At what biaxial strain in the (0001) plane does the density of GaCuO2 (R-3m) reach 6.400 g/cm³, within 0.020 g/cm³? Calculations with LDA in Quantum ESPRESSO are used to answer this. Results can be obtained at -1, 0, +1 and +2 % and at no other setting.

The search begins at 0 %, which gives 6.507 g/cm³.

The search has so far produced a value that is too high. Because stretching a crystal usually lowers its density, it proceeds to +2 %, where the result is 6.308 g/cm³.

Linear estimation from the last two runs suggests +1.1 %. Taking the nearest available setting, +1 %, one obtains 6.408 g/cm³.

This falls within the tolerance of the target, so the search ends.

All runs are summarised in the table below, in chronological order.

| strain (%) | density (g/cm³) |
|---|---|
| 0 | 6.507 |
| 2 | 6.308 |
| 1 | 6.408 |